### Finding the thickness of a film with (001) faces at which NaF (rock salt) has the required band gap

Calculations with rSCAN in VASP serve to determine the thickness of a film with (001) faces at which NaF (rock salt) reaches a band gap of 6.457 eV, within 0.007 eV. All calculations start from structures relaxed with PBE. The accessible settings are limited to 4.7, 7, 9.4 and 11.7 Å, and no intermediate values can be run.

The search starts at 4.7 Å, which gives 6.394 eV. With the first run at the end of the available range and its result too low, all remaining candidates lie on one side. 9.4 Å is tried next and gives 6.504 eV.

The results at 4.7 Å and 9.4 Å lie on either side of the target. A run at 7 Å, between them, gives 6.453 eV. The search is complete, since this value is within the tolerance.